Finding the pressure that gives Si3Ge3N8 (Pm) a wanted lattice parameter b

Here we search for the pressure that gives Si3Ge3N8 (Pm) a lattice parameter b of 3.009 Å, within 0.001 Å, using MACE-MPA-0 in MACE. Keep in mind that runs can be done at 0, 2, 4 and 6 GPa and nowhere in between.

A first run at 0 GPa gives 3.018 Å.

Because pressure usually shortens the lattice parameters, a value that is too high points to 4 GPa. That run gives 3.001 Å.

Draw a straight line through the last two results: it hits the target near 2.1 GPa. The nearest setting we can use is 2 GPa, and it gives 3.009 Å.

This is within the tolerance, so the search stops here.